Calculations with r2SCAN in GPAW 26.7.0 are used to find, among 15 crystals that contain yttrium, a crystal with an effective electron mass of 0.286 mₑ, within 0.070 mₑ. The candidates are treated one at a time. Earlier calculations provide the minimum direct gap for every candidate. These values are collected below.

```
candidate,minimum direct gap (eV)
NaLiY2S4 (Cm),2.253
LuYO3 (Pnma),5.007
Y2TaNbO8 (P2),4.277
YTaSiGeO8 (I-4m2),4.050
Y3Sc2AlN6 (Cm),0.959
YNbO4 (P2/c),4.184
Y2Sc2InN5 (C2/m),1.604
YAlO3 (R-3c),5.697
Na2YAgBr6 (Fm-3m),3.642
Y2MgO4 (I4/mmm),3.640
Y2Se3 (R-3c),2.616
YScIn2N4 (Cm),1.719
YAg3Br6 (Fm-3m),1.192
YAl3O6 (C2/m),5.418
YAl5N6 (P4/mmm),1.089
```

In selecting candidates, use is made of the observation, based on earlier results for crystals that contain yttrium, that a larger minimum direct gap is mostly associated with a larger effective electron mass.

As the first candidate, LuYO3 is calculated, yielding an effective electron mass of 0.470 mₑ.

To lower the result, a candidate with a smaller minimum direct gap is selected, namely Y2TaNbO8 (4.277 eV). It yields 3.755 mₑ.

The result for Y2TaNbO8 moved away from the target, contrary to the rule of thumb, which shows that the minimum direct gap is not the only factor. Since the result exceeds the target, the next candidate is chosen with a smaller minimum direct gap. This is Y3Sc2AlN6, with a minimum direct gap of 0.959 eV, and its calculation yields 0.256 mₑ.

With this result, the crystal sought has been found, the target of 0.286 mₑ having been met after three runs.